From a pool of 10 crystals of three elements, one candidate at a time is calculated with SevenNet-0 in SevenNet 0.13.0, with the goal of finding a Debye temperature of 112.9 K to within 8.0 K. The candidates are listed below together with their mean nearest-neighbour distance, as obtained in earlier calculations.

| candidate | structure | mean nearest-neighbour distance (Å) |
|---|---|---|
| Zr2Hf2O | P4/mmm | 2.4381 |
| In2Ni3Ag | I4mm | 2.5504 |
| HfVN2 | Pmmm | 2.1485 |
| CoNi4Si10 | R-3m | 2.3286 |
| GaWS4 | C2/m | 2.3441 |
| HfWO4 | P4/mmm | 2.1948 |
| CaZn5O6 | R3 | 2.0208 |
| Zn3BeS4 | P3m1 | 2.2684 |
| Al5Ni4Cu | C2/m | 2.4109 |
| NiPd2Sb4 | Cm | 2.6559 |

Among crystals of three elements, previous calculations show that a larger mean nearest-neighbour distance generally accompanies a lower Debye temperature. The selection is informed by this correlation.

The initial calculation, for CoNi4Si10, returns a Debye temperature of 293.8 K.

As this exceeds the target, a crystal with a larger mean nearest-neighbour distance is chosen next: NiPd2Sb4, with 2.6559 Å, which gives 109.2 K.

This crystal therefore meets the criterion of 112.9 K, and the search concludes after two runs.